Which of 10 crystals of three elements has a band gap of 2.41 eV, within 0.10 eV? The band gap is calculated for one candidate at a time with r2SCAN in Quantum ESPRESSO. The geometries were taken from a preceding relaxation with PBEsol. The mean atomic mass of each candidate is already known and is listed below.

| candidate | structure | mean atomic mass (u) |
|---|---|---|
| LiNbCl6 | R-3 | 39.07 |
| FeNi2Pd | P4/mmm | 69.91 |
| TiNbRu2 | P4/mmm | 85.73 |
| SiC2O6 | C2 | 16.46 |
| LiNO2 | Imm2 | 13.24 |
| K2Zn2O3 | P2_1/c | 36.71 |
| Zr2HfN3 | P6_3/mmc | 67.16 |
| ZrPtSi | Pnma | 104.80 |
| NbAlO4 | P2/c | 30.65 |
| Sc3AlN4 | Pm-3m | 27.23 |

For crystals of three elements, earlier results indicate that the band gap is mostly smaller when the mean atomic mass is higher. The search makes use of this.

A first calculation for FeNi2Pd yields 0.00 eV.

Since the result is too low, the next candidate should have a lower mean atomic mass. We choose LiNbCl6, with 39.07 u, and obtain 2.46 eV.

The result for LiNbCl6, 2.46 eV, is within the tolerance, which completes the search after two runs.